Calculations with MACE-MPA-0 in MACE were used to find, among 13 crystals that contain silicon, one whose mean nearest-neighbour distance is 2.260 Å, within 0.030 Å. One candidate was calculated at a time. Known values of the mean atomic mass for all candidates are listed below.

```
candidate     structure  mean atomic mass (u)
Ti2SiO6              C2                 24.42
BaZrAl4Si4         P2/m                 44.88
VCo3Ni2SiGe2         Pm                 57.61
Si3Ge13            P3m1                 64.28
Si5Ge5Sn2          P3m1                 61.75
ZnCu2SiSe2S2         C2                 55.33
HfTi3Si4           Pmmm                 54.30
FeRuSi4            R-3m                 44.88
NbSi5C6            P3m1                 25.45
ZrSi3O8              C2                 25.29
Ti2Co3Si3Ge        Amm2                 47.71
Co3Pd2RuSi3        Amm2                 63.88
CdSiN2             R-3m                 42.13
```

Earlier results for crystals that contain silicon show that those with a higher mean atomic mass mostly have a larger mean nearest-neighbour distance, and this was used to guide the choice of candidates.

The first calculation was done for Si5Ge5Sn2 and gave a mean nearest-neighbour distance of 2.454 Å. The result exceeded the target, and ZnCu2SiSe2S2, whose mean atomic mass was 55.33 u, was chosen for its lower mean atomic mass. It gave 2.274 Å. This crystal is therefore the one that was looked for, and the search was ended there.